## How biaxial strain in its plane controls the mean nearest-neighbour distance of WMoTe4 (single layer)

Goal of this search: a mean nearest-neighbour distance of 2.701 Å for WMoTe4 (single layer), with a tolerance of 0.001 Å. The setting varied is biaxial strain in its plane. Calculations use PBEsol in VASP 6.6.1. The choice of settings is fixed. Calculations can be done at -1.2, 0, +1.2 and +2.4 %, and at no other values.

At 0 %, the first run gives 2.708 Å.

Our value is too high. Because stretching a crystal usually moves its atoms apart, the search moves toward -1.2 %. That run gives 2.701 Å. The result matches 2.701 Å within the tolerance. We stop here.